Using PBEsol in VASP, we look for the share of P replaced by As at which the formation energy of Al3Ga2InP6 (Cm) equals −0.450 eV/atom to within 0.005 eV/atom. Keep in mind that calculations are available only at 0, 33.3, 66.7, 83.3 and 100 %, so the answer has to be one of these settings.

The calculation at 33.3 % comes out at −0.411 eV/atom. This is too high, and one run does not tell us which way to go. A second run at 83.3 % gives −0.363 eV/atom.

The direction was wrong. On the other side, at 0 %, we find −0.449 eV/atom. With −0.449 eV/atom at 0 %, we are within the tolerance, so the search ends here.